# PtS (P4_2/mmc): finding the biaxial strain in the (001) plane that gives a target volume per atom

The aim was a volume per atom of 17.70 Å³ for PtS (P4_2/mmc), within 0.03 Å³, by varying the biaxial strain in the (001) plane. Calculations used LDA in SIESTA 5.4.2. Only -1.5, -0.75, 0, +0.75 and +1.5 % are available as settings for the runs.

A first calculation at 0 % yields 18.00 Å³.

It is known that stretching a crystal usually gives it more volume. The result so far was too high, so the next setting was -1.5 %. This gave 17.69 Å³.

The result is close enough to 17.70 Å³, so no further runs were needed.

The exact value of 17.70 Å³ corresponds to about -1.452 %, interpolated between the runs.